Among 13 point defects in crystals that contain aluminium, one with a change in volume per atom of 0.988 % within 0.200 % is sought. Candidates are calculated one after the other with GFN1-xTB using tblite 0.8.0. The following table lists the distance to the site's neighbours of the candidates, taken from earlier calculations.

| candidate | crystal structure | defect | mean distance to neighbours (Å) |
|---|---|---|---|
| GaAl3As4 | Pm | Si-doped, cell of 32 atoms | 2.3547 |
| Al4As3P | Amm2 | 8.33% C | 2.0541 |
| AlIn4P5 | R3m | 25% Zn | 2.5417 |
| Al4Ga4As5P3 | Pm | S-doped, cell of 32 atoms | 2.4620 |
| Al2Ga3As5 | Cm | P-doped, cell of 30 atoms | 2.4075 |
| Al2Ga3SbAs4 | R3m | Ge-doped, cell of 30 atoms | 2.5183 |
| AlIn4As3P2 | R3m | 25% Cd | 2.6490 |
| AlGa5As6 | P3m1 | Pb-doped, cell of 36 atoms | 2.7826 |
| Al3Ga2As5 | R3m | Ge-doped, cell of 30 atoms | 2.5403 |
| AlInP2 | P3m1 | Sn-doped, cell of 32 atoms | 2.6024 |
| Al2Ga3As2P3 | Cm | Se-doped, cell of 30 atoms | 2.5133 |
| AlInAsP | P3m1 | C-doped, cell of 36 atoms | 2.2008 |
| Al5GaAs6 | Pmm2 | S-doped, cell of 48 atoms | 2.4620 |

As earlier results for point defects in crystals that contain aluminium show, those with a larger distance to the site's neighbours mostly have a larger change in volume per atom as well, and this relationship informs the order in which candidates are examined. The search begins with Sn-doped AlInP2, for which the calculation gives -0.109 %. The result is below the target, which points to a crystal with a larger distance to the site's neighbours. For Pb-doped AlGa5As6, with a distance to the site's neighbours of 2.7826 Å, the value obtained is 2.508 %. The straight line defined by the last two results reaches the target at a distance to the site's neighbours of approximately 2.6779 Å. The next calculation is therefore made for AlIn4As3P2 with 25% Cd, whose distance to the site's neighbours of 2.6490 Å is closest, and gives 0.824 %. The result matches the target of 0.988 % within the tolerance, so this crystal is identified as the one sought.